The mean nearest-neighbour distance of TiIrO4 (I-4m2) is to be brought to 1.9756 Å, within 0.0004 Å, by choosing the strain along [110] under uniaxial stress. PBE calculations in Quantum ESPRESSO are used. Runs can be made at -1, 0, +1 and +2 % only.

The first run is made at 0 %. The result is 1.9780 Å. The last result was too high. In general, stretching a crystal usually moves its atoms apart. This led to -1 % as the next setting, with a result of 1.9755 Å. The result lies within the tolerance. No further runs were needed.